The biaxial strain in the (001) plane at which Ni3PtSiGe3 (Pm) reaches a chosen volume per atom

Using PET-OMat-S in UPET 0.3.1, we calculate the volume per atom of Ni3PtSiGe3 (Pm) at several values of the biaxial strain in the (001) plane until it reaches 13.99 Å³, within 0.02 Å³. Calculations are available only at -2.4, -1.6, -0.8 and 0 %, so the answer has to be chosen from among these settings.

A first calculation at 0 % yields 14.13 Å³. As the value we have is too high, we use the fact that stretching a crystal usually gives it more volume to decide where to go next. This points to -0.8 %, for which the calculation gives 14.04 Å³. The linear estimate from the last two runs is about -1.24 %, so the next run is at the nearest available setting, -1.6 %. It gives 13.96 Å³. The search therefore stops without success. The results for -1.6 % and -0.8 %, two neighbouring settings, enclose 13.99 Å³, but neither is within the tolerance. We report -1.6 % as the closest, with 13.96 Å³, and note that a straight line between the two results reaches the target at about -1.30 %.